### The biaxial strain in the (0001) plane at which W4Se7S (P3m1) reaches a target band gap

This section looks at the band gap of W4Se7S (P3m1). We look for the biaxial strain in the (0001) plane where it equals 1.589 eV, within 0.020 eV. All runs use PBE0@PBE in GPAW. The crystal structures were relaxed with rev-vdW-DF2 before these calculations. The runs are limited to 0, +0.8, +1.6 and +2.4 %.

The first result, at 0 %, is 1.930 eV. The search started at one end of the range, and the result was too high. That leaves only the settings on one side. I chose +1.6 % for the next run. The result was 1.758 eV. The last step went the right way, but not far enough. So we go further, to +2.4 %. This gives 1.601 eV. That is close enough to the target of 1.589 eV. The search stops here.